Searching crystals of space group P-4m2 that contain selenium for a wanted band gap

Among 11 crystals of space group P-4m2 that contain selenium, we looked for one with a band gap of 1.67 eV, within 0.09 eV. The band gap was calculated with HSE06 in VASP, candidate by candidate. We did not relax the structures here. That had been done earlier with PBE. For each candidate, the mean atomic mass was known in advance. The table gives it.

```
candidate   mean atomic mass (u)
Zn2TeSe                    84.33
ZnCdSe2                    83.93
Pb2TeSe                   155.24
Pb2SeS                    131.36
HgCdSe2                   117.74
Hg2SeS                    128.05
Cd2SeS                     83.96
NaLi2AgSe2                 50.45
Ni2SeS                     57.10
Hg2TeSe                   151.94
Zn2SeS                     60.45
```

Earlier results for crystals of space group P-4m2 that contain selenium showed a pattern. Those with a higher mean atomic mass mostly had a smaller band gap. This guided the choice.

1. The search began with HgCdSe2, which gave 0.57 eV.
2. Below the target. A crystal with a lower mean atomic mass was needed. We took ZnCdSe2 (83.93 u), which gave 1.70 eV.

This crystal met the target of 1.67 eV. The search ended.